The task is to find out at which pressure the lattice parameter c of Si3Ge3Sn2 (P3m1) equals 13.325 Å, within 0.020 Å, using calculations with PET-OMAD-S in UPET 0.3.1. One practical point before we go on: calculations can be done only at 0, 2, 4 and 8 GPa.

The calculation at 2 GPa comes first and gives 13.438 Å.

So far the value is too high. Here some physics helps: pressure usually shortens the lattice parameters. Following that, we try 4 GPa and get 13.330 Å.

This result is within the tolerance, and we are done after two runs.